This section describes a search for the pressure that brings the lattice parameter a of SrEuTi2O6 (I-42m) to 5.5290 Å, within 0.0050 Å. All runs use PET-OMat-S in UPET. Runs can be carried out at 0, 2, 4 and 6 GPa only.

Starting at 6 GPa, the value obtained is 5.4706 Å. At this stage the result is too low. It is known that pressure usually shortens the lattice parameters. The search therefore moves to 2 GPa, where the calculated value is 5.5141 Å. On a linear estimate from the last two runs, the target lies near 0.6 GPa. The closest setting available is 0 GPa, and the result there is 5.5375 Å. No available setting reproduces 5.5290 Å within the tolerance. The neighbouring settings 0 GPa and 2 GPa bracket the target, and the better of them, 0 GPa, gives 5.5375 Å. A straight line through both results reaches the target at approximately 0.7 GPa.